Dependence of the volume per atom of Si2GeSn (Cm) on biaxial strain in the (001) plane

The biaxial strain in the (001) plane at which Si2GeSn (Cm) has a volume per atom of 24.337 Å³ (tolerance 0.030 Å³) is determined from a series of GFN1-xTB calculations with tblite. Calculations are available only at -1, -0.5, 0, +0.5 and +1 %.

Run 1: -0.5 %, result 24.495 Å³. The result is too high. The next setting, -1 %, was taken on the side indicated by the fact that stretching a crystal usually gives it more volume. It gave 24.342 Å³. This is within the tolerance of the target, and the search ends.